**Strain along [110] under uniaxial stress as a handle on the band gap of ZrTiO4 (I-4m2)**

Task: find the strain along [110] under uniaxial stress at which the band gap of ZrTiO4 (I-4m2) reaches 2.239 eV, within 0.006 eV. Each trial is an LDA calculation in VASP. For this exercise, the available settings are limited to -2.4, -1.2, 0, +1.2 and +2.4 %.

At 0 %, the first run gives 2.198 eV.

At this point the result is too low, but one run cannot show the direction. A second run at -2.4 % yields 2.240 eV.

The target of 2.239 eV is now met within the tolerance, and the search is complete.

Exactly 2.239 eV corresponds, by interpolation between the runs, to about -2.34 %.